Which share of N replaced by P brings GaN (rock salt) to the wanted volume per atom

To find the share of N replaced by P at which the volume per atom of GaN (rock salt) comes to 13.352 Å³ (within 0.400 Å³), I did a series of HSE06 calculations with the unnamed plane-wave code. The setup allows runs at 0, 25, 50, 75 and 100 %, but not at any other setting.

The first run, at 0 %, gave 9.321 Å³. After the first result came back too low at an end of the range, the search could only go one way. 50 % was next in line and returned 13.248 Å³. That was close enough, so the search ended after two runs.